Using PBEsol in VASP, I searched for the biaxial strain in the (100) plane at which SiO2 (I4_1/amd) has a minimum optical phonon frequency of 309 cm⁻¹, within 3 cm⁻¹. Calculations are possible at 0, +1.5, +3 and +4.5 % only, and at no other setting.

At +4.5 %, the first run gives 272 cm⁻¹. The first run was at an extreme setting and gave a value that was too low. Only settings on one side of it remain, so I continued with +1.5 %, which gives 324 cm⁻¹. A straight line through the two latest runs points to about +2.4 %. The nearest available setting is +3 %, where I obtained 307 cm⁻¹. With this result the search is finished, after three runs in total.